Which of 11 crystals of three elements has a Debye temperature of 704 K, within 20 K? I calculated the Debye temperature with PBE in VASP, one candidate at a time. For all candidates, the mean atomic mass was known beforehand. It is listed here.

```
candidate          mean atomic mass (u)
Zr3PtS8 (R-3m)                     60.4
TiAl6W (P4/mmm)                    49.2
TiAlN2 (P-4m2)                     25.7
Mg3ZnO4 (R-3m)                     25.3
CaCd2P2 (P-3m1)                    65.4
GeSnO4 (I-4m2)                     42.6
TiMoN2 (P6_3/mmc)                  43.0
Cd2SeS (P3m1)                      84.0
Sc3InN4 (P4/mmm)                   38.2
AlGa2As3 (P3m1)                    65.2
HfTi2N3 (P-3m1)                    52.7
```

For crystals of three elements, earlier results indicate that a higher mean atomic mass mostly goes with a smaller value of Debye temperature, and I chose the candidates with this in mind.

1. For the first candidate, TiAl6W, the Debye temperature is 553 K.
2. The result lies below the target, so the next candidate was Sc3InN4, with a lower mean atomic mass of 38.2 u. Its result is 711 K.

This is the crystal sought, with a value that matches 704 K within the tolerance.